Using GPAW at the r2SCAN level, I search for the pressure that brings the lattice parameter a of PbClF (P4/nmm) to 4.028 Å, with a tolerance of 0.004 Å. I could only run calculations at 0, 1, 2 and 4 GPa, so the answer is restricted to these settings.

I start at 0 GPa and obtain 4.100 Å. At this point my result was too high. It is known that pressure usually shortens the lattice parameters, so the next setting I chose was 1 GPa, and it yielded 4.083 Å. Drawing a straight line through the two most recent results, I place the target at about 4.2 GPa. The calculation at 4 GPa, the closest setting available, yields 4.029 Å. This is close enough to 4.028 Å to meet the tolerance, and I stopped there.